**Finding the pressure that gives CdS (wurtzite) the wanted density**

This search looks for the pressure that gives CdS (wurtzite) a density of 7.5 g/cm³, within 0.1 g/cm³. All runs use r2SCAN in the unnamed plane-wave code. Runs can only be done at the following settings: 0, 1.8, 18 and 60 GPa.

Our first run is at 0 GPa, with a result of 4.7 g/cm³. We know that pressure raises the density. With the current value too low, that points toward 1.8 GPa, which comes out at 4.8 g/cm³. A linear estimate from the last two runs gives about 50.4 GPa. The nearest setting we can use is 60 GPa, and it gives 7.5 g/cm³. That lands within the tolerance, so we are done after three runs.

Below is the complete run log for this search, in the order the runs were made.

| pressure (GPa) | density (g/cm³) |
|---|---|
| 0 | 4.7 |
| 1.8 | 4.8 |
| 60 | 7.5 |